**Finding a target electron affinity among films with (11-20) faces**

Which of 11 films with (11-20) faces has an electron affinity of 1.95 eV, within 0.07 eV? I calculated the electron affinity with PBE+D3(BJ) in CP2K 2026.2, one candidate at a time. The crystal structures come from an earlier relaxation with PBE. Earlier calculations give the band gap of all candidates, as listed below.

| candidate | crystal structure | film | band gap (eV) |
|---|---|---|---|
| Al2Ga3As3P2(11-20) | R3m | 8.0 Å | 1.147 |
| CuInS2(11-20) | P3m1 | 7.9 Å | 0.352 |
| AlBN2(11-20) | – | 9 Å, N at the surface | 2.454 |
| ZnCdSe2(11-20) | P3m1 | 8.4 Å | 1.731 |
| AlIn2As3(11-20) | P3m1 | 8.5 Å | 1.121 |
| AlInAsP(11-20) | R3m | 10.3 Å | 0.935 |
| Ga4CdAs4Se(11-20) | R3m | 8.2 Å | 1.146 |
| Al3B3PN5(11-20) | – | 9 Å, P at the surface | 1.707 |
| LiCl(11-20) | wurtzite | 13.7 Å | 5.832 |
| GaInSbAs(11-20) | R3m | 8.8 Å | 0.744 |
| Al3As2P(11-20) | P3m1 | 4.0 Å | 2.100 |

I relied on a trend seen in earlier results for films with (11-20) faces: where the band gap is larger, the electron affinity mostly falls.

For the first candidate, Ga4CdAs4Se(11-20), the electron affinity is 3.97 eV. That is too high, so I turned next to a crystal with a larger band gap: LiCl(11-20), whose band gap is 5.832 eV. It gives 1.91 eV. This crystal meets the target of 1.95 eV, and I ended the search here.